The aim is to find the share of Si replaced by Ge that brings the Debye temperature of Si (I4/mmm) to 372.51 K, within 9.00 K. We answer this with Tersoff in LAMMPS 22 Jul 2025. The available settings are limited to 0, 37.5, 62.5, 87.5 and 100 %.

At 37.5 %, the first calculation yields 414.77 K. This is too high, and a single run does not show which way to go, so we add a run at 87.5 %. It gives 344.77 K. A linear estimate from the last two runs places the target near 68 %. We run the closest available setting, 62.5 %, and obtain 375.16 K. This value is within the tolerance, which ends the search.